**Tuning the density of Zn2TeS (P3m1) by biaxial strain in the (0001) plane**

The aim here is to find the biaxial strain in the (0001) plane at which the density of Zn2TeS (P3m1) reaches 4.754 g/cm³, within 0.010 g/cm³. The calculations use PET-OMat-S in UPET. The settings available for the runs were 0, +1, +2 and +3 %, and no others.

The first run, at 0 %, gives 4.859 g/cm³.

The value so far is too high. Since stretching a crystal usually lowers its density, the next setting should lie on the side that corrects this, so we try +2 %, which gives 4.721 g/cm³.

Since the results at 0 % and +2 % bracket the target, the next run is at +1 %, in between. The result is 4.790 g/cm³.

The results for +1 % and +2 %, two neighbouring settings, bracket the target of 4.754 g/cm³, but each lies outside the tolerance. The nearest is the one for +2 %, which gives 4.721 g/cm³. A straight line between the two results crosses the target at about +1.5 %.